Target: a net spin moment per atom of 0.999 μB (within 0.004 μB) for Fe5B2P (I4/mcm). The biaxial strain in the (001) plane is varied and each setting is calculated with rev-vdW-DF2 in VASP. The geometries were relaxed with PBEsol prior to these calculations. The entries for this crystal cover 0, +1.5, +3 and +4.5 % and no other settings.

The search begins at 0 % with a result of 0.932 μB. A value below the target at the end of the range leaves only one direction open. The run with +3 % comes next and gives 1.000 μB. This is within the tolerance of the target, and the search ends after two runs.